The aim is to find the pressure giving TiAl2PbO6 (I-42m) a volume per atom of 10.12 Å³, accurate to 0.05 Å³. Each run is a PBE calculation in Quantum ESPRESSO 7.5. The runs are restricted to 0, 5, 10, 15 and 20 GPa. No other settings can be used.

The first run, at 0 GPa, gives 10.45 Å³.

So far the result is too high, and we know that pressure lowers the volume per atom. That points to 5 GPa as the next setting. It gives 10.13 Å³. That is close enough to the target of 10.12 Å³, and the search stops after two runs.